Searching crystals of space group I-4m2 that contain oxygen for a wanted mean nearest-neighbour distance

We search 12 crystals of space group I-4m2 that contain oxygen for a mean nearest-neighbour distance of 2.0694 Å, within 0.0100 Å. Each candidate needs its own calculation. These use MACE-MPA-0 in MACE.

The table below lists the candidates with their known mean atomic mass.

```
candidate,mean atomic mass (u)
ZrHfSiGeO8,41.5
Zn2SnO3,49.6
Sc3Ta2N3O4,50.2
LuTaSi2O8,45.0
LuNbSi2O8,37.7
HfGe2SnO8,47.5
Ta2Al3N3O4,45.7
NbInO4,45.3
LaNbSi2O8,34.7
TiSiO4,23.3
Ca2CrMoO8,29.7
HfNbSi2O8,38.0
```

Earlier results for crystals of space group I-4m2 that contain oxygen show a trend. Those with a higher mean atomic mass mostly have a larger mean nearest-neighbour distance. We use this to choose the next candidate.

First comes TiSiO4. The calculated mean nearest-neighbour distance is 1.8158 Å.

Too low. We move to a higher mean atomic mass and choose LuNbSi2O8 (37.7 u). The result is 1.7288 Å.

With LuNbSi2O8, the result moved in the wrong direction. The rule of thumb failed here. Other factors besides the mean atomic mass must matter. The search goes on. We are below the target. Next is Zn2SnO3, with a higher mean atomic mass of 49.6 u. Its result is 2.0680 Å.

This is the crystal we were looking for. The search stops here.